The question is simple: for which shear strain between [1-100] and [0001] does the mean nearest-neighbour distance of SiC (P6_3mc) come to 1.881 Å, within a margin of 0.001 Å? Calculations with r2SCAN in VASP supply the answer. The calculations can only be run at a fixed set of settings, however: 0, +1.2, +2.4 and +3.6 %.

The opening run is made at 0 % and returns 1.884 Å.

The search began at an extreme setting, and the result came out too high. That leaves settings on one side only. Trying +2.4 % next gives 1.878 Å.

The linear estimate from the two latest runs is about +1.2 %. Running at +1.2 %, the nearest possible setting, gives 1.881 Å.

This falls within the tolerance of the target, and the search ends after three runs.

For reference, all the runs are gathered in the table that follows, in the order they were made.

```
strain (%)	mean nearest-neighbour distance (Å)
0	1.884
2.4	1.878
1.2	1.881
```